At which strain along [001] under uniaxial stress does the maximum atomic spin moment of FeCoB2 (P2_1/m) come to 1.04 μB, within 0.01 μB? Calculations with PBEsol, carried out in VASP, are used to answer this. The settings for which runs can be made are limited to 0, +1.5, +3 and +4.5 %. Values between or beyond these cannot be calculated.

A first run is made at 0 %. It gives 1.00 μB. The first run, at the extreme setting, gave a value that was too low, which leaves only one direction open. The run at +3 % comes next and yields 1.08 μB. The straight line through the two most recent results meets the target at roughly +1.5 %. At +1.5 %, the nearest setting available, the result is 1.04 μB. This is within the tolerance, and the search ends here.